## Finding the biaxial strain in the (0001) plane that gives BiSbTeSe2 (R3m) the wanted mean nearest-neighbour distance

Question: at which biaxial strain in the (0001) plane does BiSbTeSe2 (R3m) reach a mean nearest-neighbour distance of 2.912 Å, to within 0.001 Å? The answer comes from PET-OMat-S+D3(BJ) calculations run in UPET. The available runs cover -1.5, -0.75, 0, +0.75 and +1.5 %, and nothing in between or beyond.

Starting at 0 %, we get 2.907 Å.

The value so far is too low. Since stretching a crystal usually moves its atoms apart, the next setting to try is +0.75 %, which gives 2.913 Å. That counts as a match for the target, and the search ends here after two runs.